# Screening crystals that contain barium for a target minimum direct gap

Among 12 crystals that contain barium, one with a minimum direct gap of 3.4 eV (within 0.1 eV) is sought. Candidates are calculated one after the other with r2SCAN in GPAW. From earlier calculations, formation energy is available for every candidate and is given in the table below.

| candidate | formation energy (eV/atom) |
|---|---|
| BaSrTi2O6 (P4mm) | −3.402 |
| BaSrTi2O6 (I4mm) | −3.394 |
| BaTiAl2O6 (R32) | −2.895 |
| BaCl2 (Pnma) | −2.928 |
| BaMgAsF (P4/nmm) | −2.306 |
| BaSb (P-6m2) | −1.191 |
| BaSc2TiO6 (R32) | −3.296 |
| Ba3ZrTi2O9 (Amm2) | −3.445 |
| Ba2TiSnO6 (Pmm2) | −2.913 |
| Ba2HgH6 (I4/mmm) | −0.342 |
| Ba3Zr2HfO9 (P4/mmm) | −3.609 |
| BaTiS3 (P3m1) | −1.571 |

The choice was guided by a trend seen in earlier results for crystals that contain barium: a higher formation energy mostly comes with a smaller minimum direct gap.

Starting with BaSc2TiO6, a value of 2.5 eV is found.

This is too low, so a crystal with a lower formation energy is taken next: Ba3Zr2HfO9, with a formation energy of −3.609 eV/atom. It gives 4.0 eV.

The linear estimate based on the last two points gives a formation energy of about −3.484 eV/atom. Among the candidates not yet calculated, Ba3ZrTi2O9 is closest at −3.445 eV/atom. It gives 3.4 eV.

This crystal meets the tolerance and is the one that was looked for.